For VN (NiAs type), the biaxial strain in the (0001) plane is varied until the volume per atom lies within 0.02 Å³ of 8.11 Å³. The volume per atom at each setting is calculated with LDA in GPAW 26.7.0. Runs are available only at -3, -2, -1 and 0 %.

The search starts at -2 %, where the value is 7.99 Å³.

The last result is too low. Given that stretching a crystal usually gives it more volume, the search continues with 0 %. The result there is 8.24 Å³.

A linear estimate from the last two runs puts the target near -1.0 %. The closest setting available is -1 %, and it yields 8.11 Å³.

This is within the tolerance, and the search ends.